## Biaxial strain in the (100) plane required for a target volume per atom in LiH2ClO (Cmcm)

To find at which biaxial strain in the (100) plane the volume per atom of LiH2ClO (Cmcm) comes to 10.963 Å³, within 0.020 Å³, we ran calculations with r2SCAN in the unnamed plane-wave code. Calculations can be run only at the following settings: -0.75, 0, +0.75 and +1.5 %.

The first run, at 0 %, gives 11.063 Å³.

So far the result is too high. It is known that stretching a crystal usually gives it more volume, and this points to -0.75 % as the next setting. That run gives 10.956 Å³.

That result is close enough to 10.963 Å³, and the search stops.

By interpolation between the runs, the setting for exactly 10.963 Å³ is about -0.701 %.